# Tuning the density of CuAgS (P4/nmm) by pressure

The question addressed is which pressure brings the density of CuAgS (P4/nmm) to 7.910 g/cm³, within 0.040 g/cm³. Answers are obtained from PBEsol calculations carried out in GPAW 26.7.0. Within this study, a crystal can be evaluated at 0, 4, 8 and 12 GPa only.

The first run, at 0 GPa, gives 7.324 g/cm³. The result up to this point is too low. Given that pressure raises the density, the setting 4 GPa is examined next. It gives 7.593 g/cm³.

According to a linear estimate based on the last two runs, the target should be met at about 8.7 GPa. At 8 GPa, the nearest setting that can be used, the result is 7.828 g/cm³. Although the change was in the right direction, the target was not reached. Continuing to 12 GPa yields 8.039 g/cm³. Although 7.910 g/cm³ lies between the results for 8 GPa and 12 GPa, which are adjacent among the available settings, neither result falls within the tolerance. Of the two, 8 GPa comes closest, with 7.828 g/cm³. Interpolating linearly gives an estimate of about 9.6 GPa.

The table that follows lists each of the runs described above, ordered as they were performed.

```
pressure (GPa)  density (g/cm³)
0                         7.324
4                         7.593
8                         7.828
12                        8.039
```